We screen 9 crystals that contain iron for a minimum optical phonon frequency of 59.5 cm⁻¹, within 7.0 cm⁻¹, calculating one candidate after another with r2SCAN in the unnamed code.

The table lists the volume per atom of the candidates, taken from earlier calculations.

```
candidate          volume per atom (Å³)
V2AlFe3 (P4/mmm)                   11.6
BiFeO3 (R3c)                       12.5
Fe2CoPt5 (I4/mmm)                  14.2
MnAlFe2 (Heusler)                  12.4
AlFeCo2 (Heusler)                  11.3
Fe2PdPt5 (I4/mmm)                  14.6
FeTeS (Pmn2_1)                     17.3
BaFe2As2 (I4/mmm)                  19.5
FeSi (P2_13)                       10.7
```

For crystals that contain iron, earlier results show that a larger volume per atom mostly goes with a lower minimum optical phonon frequency, and the choice of candidates follows this. We start with V2AlFe3, which gives 155.3 cm⁻¹. The result is too high. Next is Fe2CoPt5, whose volume per atom is larger (14.2 Å³), giving 58.1 cm⁻¹. The result is within tolerance, and the search ends with this crystal after two runs.